**Screening crystals of three elements for a given elastic constant C11**

Which of 11 crystals of three elements has an elastic constant C11 of 473.48 GPa, within 10.00 GPa? The elastic constant C11 is calculated with PBE+U in SIESTA 5.4.2, one candidate at a time.

Known values of the volume per atom, from previous calculations, for all candidates:

| candidate | structure | volume per atom (Å³) |
|---|---|---|
| SrTiO3 | cubic perovskite | 12.5 |
| CsMgF3 | cubic perovskite | 15.2 |
| CsCaF3 | cubic perovskite | 18.8 |
| TiSiO4 | F-43m | 21.4 |
| CsMnF3 | cubic perovskite | 16.7 |
| HfNiF6 | Fm-3m | 16.5 |
| ZrZnF6 | Fm-3m | 16.7 |
| HfNF | half-Heusler | 11.6 |
| SrHfO3 | cubic perovskite | 14.2 |
| TiNiF6 | Fm-3m | 15.1 |
| CdCO3 | R-3c | 11.9 |

For crystals of three elements, earlier results link a larger volume per atom to a lower elastic constant C11 in most cases. Candidates are chosen with this in mind. The search starts with CdCO3, which gives 184.21 GPa. Below target, so the next candidate is HfNF, with a smaller volume per atom of 11.6 Å³. It gives 474.01 GPa. The crystal meets the criterion, so no further candidate is needed. Total: two runs.